**Which of the crystals of space group C2 has the wanted heat capacity at 300 K**

I am looking for a crystal among 8 crystals of space group C2 whose heat capacity at 300 K is 21.6 J/(K·mol of atoms), within 0.2 J/(K·mol of atoms). Each candidate is calculated in turn with PBEsol in VASP 6.6.1.

The following table shows the volume per atom of the candidates, as obtained in earlier calculations.

```
candidate  volume per atom (Å³)
YScSi2O7                 12.129
Ta4AsP3                  15.861
Ta3NbP4                  15.485
TaNb3P4                  15.515
ScInSi2O7                11.795
Ta4As3P                  16.669
LaYNb2O8                 12.804
TeSe5                    25.372
```

Earlier results for crystals of space group C2 show that those with a larger volume per atom mostly have a higher heat capacity at 300 K. This guides the choice of the next candidate.

1. Ta4As3P is calculated first and gives 23.0 J/(K·mol of atoms).
2. Above target. The next choice is Ta3NbP4, with a smaller volume per atom of 15.485 Å³, giving 21.6 J/(K·mol of atoms).

The search is complete after two runs, since this crystal is the one that was looked for.